## Determination of the biaxial strain in the (0001) plane required for a target density in Al2In3As5 (R3m)

The aim was to identify the biaxial strain in the (0001) plane at which Al2In3As5 (R3m) has a density of 5.012 g/cm³, within 0.010 g/cm³. To this end, PET-OMAD-S+D3(BJ) calculations were carried out with UPET. Only the settings -1, 0, +1 and +2 % could be sampled in the calculations.

A value of 5.151 g/cm³ resulted from the initial run at -1 %. The value obtained so far was too high. Since stretching a crystal usually lowers its density, the search moved to 0 %, which gave 5.083 g/cm³. From a straight line through the two most recent points, the target is expected at about +1.0 %. The run at +1 %, the nearest available setting, yielded 5.013 g/cm³. Agreement within the tolerance was thereby reached after three runs, and the search was ended.